A target minimum direct gap among crystals that contain gallium

The task is to find, among 10 crystals that contain gallium, a crystal with a minimum direct gap of 1.3 eV, to within 0.1 eV. Each candidate is calculated separately with HSE06+D3(BJ) in VASP 6.6.1. All structures had been relaxed beforehand with r2SCAN. Below, the candidates are listed with their known mean atomic mass.

| candidate | structure | mean atomic mass (u) |
|---|---|---|
| Al2GaIn2P5 | R3m | 51 |
| AlGa2As2N | Pm | 55 |
| GaInO3 | P6_3/mmc | 47 |
| Ga2InN3 | P6_3mc | 49 |
| GaIn5P6 | P3m1 | 69 |
| Ga2In4As3P3 | Cm | 76 |
| AlGa2As2P | Pm | 58 |
| Ga3In2P5 | R3m | 59 |
| Ga5InSb5As | Cm | 96 |
| Ga3In2As5 | Imm2 | 81 |

Earlier results for crystals that contain gallium suggest a rule. Those with a higher mean atomic mass mostly show a smaller minimum direct gap, and this steers the choice.

The search begins with GaInO3, which gives 3.5 eV.

The value is too high. Ga3In2As5, with a higher mean atomic mass of 81 u, comes next and gives 0.8 eV.

Drawing a straight line through the last two results gives a mean atomic mass of about 75 u for the target. Next, then, is Ga2In4As3P3 (76 u), with 1.0 eV.

The last two results, joined by a straight line, point to a mean atomic mass near 68 u. Running GaIn5P6, whose mean atomic mass of 69 u is the nearest among those left, gives 1.3 eV.

This crystal meets the target of 1.3 eV, and the search stops here.